I had 12 sheets that contain tungsten and wanted one with an electron affinity of 3.921 eV, give or take 0.020 eV. Using LDA in GPAW 26.7.0, I calculated the electron affinity for one candidate after another. I started from earlier calculations, which provide the band gap of every candidate, as listed below.

```json
[
  {"candidate": "WMo3Te8", "form": "single layer", "band gap (eV)": 1.22},
  {"candidate": "WS2", "form": "turned 180°, S over a hollow", "band gap (eV)": 1.46},
  {"candidate": "WMoSeS3", "form": "single layer", "band gap (eV)": 1.78},
  {"candidate": "WO2", "form": "single layer", "band gap (eV)": 1.41},
  {"candidate": "W3MoSe2S6", "form": "single layer", "band gap (eV)": 1.82},
  {"candidate": "NbReW2S8", "form": "single layer", "band gap (eV)": 1.76},
  {"candidate": "Cu2WS4", "form": "single layer", "band gap (eV)": 1.61},
  {"candidate": "WTeSe", "form": "4 layers", "band gap (eV)": 0.61},
  {"candidate": "W3MoTe8", "form": "single layer", "band gap (eV)": 1.24},
  {"candidate": "WMo3Se2S6", "form": "single layer", "band gap (eV)": 1.79},
  {"candidate": "WMoSe3S", "form": "single layer", "band gap (eV)": 1.68},
  {"candidate": "WSe2", "form": "turned 180°, Se over W", "band gap (eV)": 1.27}
]
```

Among sheets that contain tungsten, earlier results suggest that a larger band gap mostly goes with a larger electron affinity. That gave me a way to choose. I began with WMo3Se2S6 and got 4.140 eV. Since the value is too high, I chose Cu2WS4, with a band gap of 1.61 eV, which is smaller. The result is 4.262 eV. The rule of thumb failed for Cu2WS4, whose result moved away from the target. So the band gap is only part of the picture, and I continued. Since the value is too high, I chose WSe2, with a band gap of 1.27 eV, which is smaller. The result is 3.935 eV. With this, the search is over: this crystal is the one I was after.